### Biaxial strain in the (0001) plane as a control on the volume per atom of GaInP2 (P3m1)

The aim is to find the biaxial strain in the (0001) plane at which GaInP2 (P3m1) attains a volume per atom of 24.116 Å³, to within 0.050 Å³. Calculations with MACE-MPA-0 in MACE provide the answer. Runs are available at -1.6, -0.8, 0, +0.8 and +1.6 % and at no other settings.

The first run, at 0 %, gives 23.836 Å³.

The value so far is too low. Since stretching a crystal usually gives it more volume, the search moves to +0.8 %, which gives 24.104 Å³.

The value now falls within the tolerance, which ends the search after two runs.